## Finding the strain along [100] under uniaxial stress that gives Mg3ZnO4 (Pmmm) the wanted band gap

At which strain along [100] under uniaxial stress does the band gap of Mg3ZnO4 (Pmmm) reach 3.01 eV, within 0.01 eV? To answer this, we ran WC calculations in GPAW. These calculations start from structures that were relaxed with PBEsol beforehand. Keep in mind that results exist only at -3, -2, -1 and 0 %.

Starting at −2 %, we get 3.06 eV. This is too high. A single run can't tell us which way to move, so the next run is at 0 %, giving 2.95 eV.

A linear estimate from the last two runs points to about −1.1 %. We use −1 %, the closest setting available, and get 3.00 eV. That counts as a match for the target, and the search ends here after three runs.